The question is which of 10 crystals that contain germanium has a mean nearest-neighbour distance of 2.700 Å, within 0.030 Å. It is answered by calculating the mean nearest-neighbour distance of the candidates one by one, with PBE+SOC in the unnamed code. Each candidate has a known mean atomic mass, and these values are listed in the following table.

| candidate | mean atomic mass (u) |
|---|---|
| GeSn3C2 (P3m1) | 75.46 |
| Si3GeC2 (P3m1) | 30.15 |
| TiGe (I-4m2) | 60.25 |
| GePb3C2 (P3m1) | 119.71 |
| RbGeIBr2 (P4/mmm) | 88.96 |
| SiGe (I-4m2) | 50.36 |
| In2Ge2O7 (Fd-3m) | 44.26 |
| Si2GeO6 (C2) | 24.98 |
| GaGe (I-4m2) | 71.18 |
| TaGe (I-4m2) | 126.79 |

Earlier results for crystals that contain germanium show that those with a higher mean atomic mass mostly have a larger mean nearest-neighbour distance. This is used to guide the choice of the next candidate. A value of 3.054 Å is obtained for RbGeIBr2, the first candidate. A lower mean atomic mass should bring the value down, so TiGe is chosen, with 60.25 u. Its result is 2.570 Å. A linear estimate from the last two results gives a mean atomic mass of about 67.96 u for the target. Among those left, GaGe is nearest with 71.18 u. It gives 2.693 Å. The target, 2.700 Å, is met within the tolerance, so the search ends with this crystal after three runs.